To find the biaxial strain in the (001) plane that brings the density of SiGeSn2O8 (Pm) to 6.128 g/cm³ within 0.020 g/cm³, a series of rigid-ion Morse calculations was run in LAMMPS. Calculations are, however, available only at -3, -1.5, 0, +1.5 and +3 %, so the answer must be drawn from these settings alone.

The calculation at 0 % returns 6.219 g/cm³.

It is known that stretching a crystal usually lowers its density. As the result obtained so far is too high, the search moves accordingly to +1.5 %, where the value is 6.123 g/cm³. This agrees with the target of 6.128 g/cm³ to within the tolerance, and the search ends after two runs.